Calculations with mBJ in VASP, one candidate at a time, look for an effective hole mass of 2.5 mₑ within 0.1 mₑ among 13 crystals of four elements. Before these calculations, all structures were relaxed with r2SCAN.

Earlier calculations give the minimum direct gap of each candidate:

```
candidate	minimum direct gap (eV)
SrAl2SnO6 (R32)	1.99
Zn2HgSe2S (Imm2)	1.61
Mg3Zn3Al4N8 (C2)	3.28
Zn4Te2SeS (P3m1)	1.77
Mg4SiGeO8 (P3m1)	6.39
KScAg4O4 (I-4m2)	1.95
Zn3CdHgSe5 (Imm2)	1.72
LuYTa2O8 (C2)	5.44
Al3Ga3In2N8 (Pm)	2.04
CaZrIn2O6 (R32)	4.29
Sc3AlGaN5 (I4mm)	1.34
TaPb2BiO6 (C2/m)	3.20
CaAlBiO (P6_3mc)	1.92
```

Earlier results for crystals of four elements show that a larger minimum direct gap mostly goes with a larger effective hole mass. This guides the choice of candidates.

The first candidate, CaZrIn2O6, gives 1.7 mₑ.

Since the result falls short, the next pick has a larger minimum direct gap: LuYTa2O8 at 5.44 eV, yielding 2.4 mₑ.

This crystal is the one looked for, and the search ends here.